The task is to find, among 11 crystals of space group P3m1, one with a density of 4.35 g/cm³, within 0.30 g/cm³. Candidates are calculated one by one with PET-OMat-S in UPET.

The table gives the mean atomic mass, known for all candidates.

| candidate | mean atomic mass (u) |
|---|---|
| AlIn2N3 | 49.77 |
| In2Au2Bi | 166.51 |
| YScIn2N4 | 52.44 |
| Ta3Al2Mo3C4 | 77.73 |
| AlCuPt2 | 120.17 |
| Zn2HgTe3 | 119.02 |
| Al4SbAsN2 | 41.58 |
| Ag2AuSn | 132.85 |
| HfWB | 124.38 |
| Ge5Sn2C | 76.57 |
| CuAgBr2 | 82.81 |

Among crystals of space group P3m1, earlier results link the two properties. When the mean atomic mass is higher, the density is mostly higher. The choice follows this. First candidate: HfWB, giving 13.92 g/cm³. Since the result is too high, the next candidate has a lower mean atomic mass. This is Al4SbAsN2, with 41.58 u. Its result: 4.27 g/cm³. That is close enough to 4.35 g/cm³. This crystal is the answer.